## Which of the crystals of two elements has the wanted longitudinal speed of sound

Sought is a crystal among 14 crystals of two elements whose longitudinal speed of sound lies within 0.2 km/s of 6.6 km/s. Calculations use r2SCAN in the unnamed code, one candidate after another. Known volumes per atom of the candidates, from earlier calculations, are listed below.

| candidate | volume per atom (Å³) |
|---|---|
| TaCo5 (C2/m) | 11.8 |
| WO3 (P6/mmm) | 14.9 |
| ZrIr3 (Cu3Au type) | 15.5 |
| CaAg (CsCl type) | 25.0 |
| FeTe2 (Pnnm) | 21.2 |
| LaB6 (Pm-3m) | 10.2 |
| Mg3As2 (P-3m1) | 21.2 |
| Y2O3 (R-3c) | 14.6 |
| NbC (rock salt) | 11.3 |
| Co7Ni2 (P-31m) | 10.7 |
| Ag2F (CdI2 type) | 14.8 |
| Cr3Si (Pm-3n) | 11.2 |
| AgAu (P4/mmm) | 17.3 |
| Cr2Ga (I4/mmm) | 12.3 |

Since earlier results for crystals of two elements mostly pair a larger volume per atom with a lower longitudinal speed of sound, this trend directs the search. The search begins with CaAg, which gives 3.6 km/s. Since the value is too low, the search moves to a smaller volume per atom. The choice is AgAu (17.3 Å³), which gives 3.4 km/s. The result for AgAu moved away from the target, against the rule of thumb, so volume per atom is not all that counts. The search continues. To bring the value up, LaB6 is taken next, since its volume per atom is smaller (10.2 Å³). The result is 8.8 km/s. A straight line through the last two results puts the target at a volume per atom of about 13.1 Å³. Of the crystals left, Cr2Ga comes nearest (12.3 Å³) and gives 6.7 km/s. Since this result meets the target within the tolerance, this crystal is the answer.